The biaxial strain in the (001) plane at which CoNi3 (Cu3Au type) reaches a given volume per atom

This part of the data set asks at which biaxial strain in the (001) plane the volume per atom of CoNi3 (Cu3Au type) reaches 11.206 Å³, within 0.010 Å³. The answer comes from calculations with MEAM in LAMMPS. The settings covered by the runs are 0, +0.8, +1.6 and +2.4 %. No other settings can be checked with this data.

A first run is made at 0 %. It gives 10.988 Å³. So far the value is too low. It is known that stretching a crystal usually gives it more volume. This points to +1.6 % as the next setting, and the run there gives 11.135 Å³. A straight line through the last two runs reaches the target at about +2.37 %. The nearest available setting is +2.4 %, which gives 11.207 Å³. This meets the target of 11.206 Å³ within the tolerance. The search took three runs in total.